Task for TaNb3W4Mo4 (Cm): tune the strain along [100] under uniaxial stress until the uniaxial stress hits -8.9 GPa, within 0.8 GPa. All runs use PBE in the unnamed plane-wave code. We can run the calculations only at -3, -1.5, +1.5 and +3 %.

We start at +3 % and get 6.8 GPa. We know that more stretching needs more tensile stress. With the value too high, the next setting is -1.5 %, and it returns -4.2 GPa. From the last two runs a straight line gives roughly -3.4 %. We take -3 % as the nearest setting. Result: -8.5 GPa. The result falls within the tolerance, and the search ends.